Here we ask which of 9 films that contain gallium comes within 0.030 eV of an ionisation energy of 5.669 eV. Calculations with PBEsol in GPAW are run for one candidate after another.

For each candidate, the mean nearest-neighbour distance is already known from earlier calculations. The values are collected in the following table.

\begin{tabular}{lrrr}
\hline
candidate & crystal structure & film & mean nearest-neighbour distance (Å) \\
\hline
GaCuSeS(010) & Cc & 15.4 Å & 2.295 \\
GaInS2(100) & Pmn2\_1 & 3.8 Å & 2.413 \\
LiGaGe(11-20) & P6\_3mc & 4.2 Å & 2.535 \\
GaAlSb2(11-20) & R3m & 4.3 Å & 2.609 \\
LiGaTe2(11-20) & R3m & 6.5 Å & 2.562 \\
Li2Ga2Se3S(010) & Cm & 3.9 Å & 2.335 \\
Ga2Cu2Te3S(110) & – & 8 Å, S at the surface & 2.410 \\
GaCuS2(110) & I-42d & 9.4 Å & 2.249 \\
GaAuTeSe(11-20) & R3m & 8.6 Å & 2.485 \\
\hline
\end{tabular}

Among films that contain gallium, a larger mean nearest-neighbour distance usually goes with a lower ionisation energy, according to earlier results. This helps us decide which candidate to try next.

We begin with LiGaTe2(11-20), which gives 5.415 eV.

The value lies below the target, so we turn to GaAuTeSe(11-20), whose mean nearest-neighbour distance of 2.485 Å is smaller. It comes out at 5.160 eV.

GaAuTeSe(11-20) did not behave as the rule of thumb suggested: its result moved away from the target. So the mean nearest-neighbour distance is not the whole story, and we keep searching. We are too low, which points to a crystal with a smaller mean nearest-neighbour distance. With 2.413 Å, GaInS2(100) fits, and it gives 5.687 eV.

That makes this crystal the one we wanted, and the search is done.